## Screening of crystals that contain zirconium for a target band gap

Which of 10 crystals that contain zirconium has a band gap of 0.92 eV, within 0.04 eV? Candidates are calculated one after another with LDA, run in CP2K 2026.2. The candidates and their mean nearest-neighbour distance, taken from earlier calculations:

| candidate | structure | mean nearest-neighbour distance (Å) |
|---|---|---|
| Zr2SnC | P6_3/mmc | 2.47 |
| Zr3TiN4O2 | Amm2 | 1.95 |
| ZrCu2P2 | P-3m1 | 2.34 |
| ZrSe2 | Pa-3 | 2.67 |
| Zr3TiSe8 | P-43m | 2.58 |
| ZrTiNi2Ge2 | P-4m2 | 2.44 |
| ZrNi3 | Cu3Au type | 2.58 |
| MgZrB2O6 | R-3 | 1.52 |
| ZrTe2 | P6_3/mmc | 2.88 |
| ZrTiSn2O6 | P4mm | 2.01 |

Among crystals that contain zirconium, a larger mean nearest-neighbour distance has mostly gone with a smaller band gap in earlier results. The choice is guided by this.

For ZrSe2, taken first, the band gap is 0.00 eV.

Since the last value falls short of the target, a candidate with a smaller mean nearest-neighbour distance is chosen. ZrTiNi2Ge2 (2.44 Å) gives 0.72 eV.

The last two results, joined by a straight line, point to a mean nearest-neighbour distance of about 2.38 Å. Nearest among those left is ZrCu2P2 (2.34 Å), which gives 0.00 eV.

For ZrCu2P2, the result went the wrong way, contrary to expectation from the mean nearest-neighbour distance. Other factors evidently play a part. The search is continued. To bring the result up, ZrTiSn2O6 is calculated next, with a smaller mean nearest-neighbour distance of 2.01 Å. It gives 0.93 eV.

The target of 0.92 eV is met by this crystal. The search is complete after four runs.